The aim of this series is to determine at which pressure the lattice parameter c of CdSnO2 (P2_1/m) reaches 7.621 Å, within 0.008 Å. Calculations with PET-MAD-S 1.6+D3(BJ) in UPET 0.3.1 are used to answer this. Runs are possible at 0, 3, 6 and 9 GPa and at no other settings.

The initial run was made at 0 GPa and produced 7.665 Å. Because pressure usually shortens the lattice parameters, a value that is too high indicates which side of the range to pursue. The run at 6 GPa was chosen on that basis and yields 7.571 Å. A straight line through the last two runs reaches the target at about 2.8 GPa. The nearest available setting is 3 GPa, which gave 7.623 Å. The result is within the tolerance, so no further runs are required.

All of the runs discussed in this section are collected below in chronological order.

| pressure (GPa) | c (Å) |
|---|---|
| 0 | 7.665 |
| 6 | 7.571 |
| 3 | 7.623 |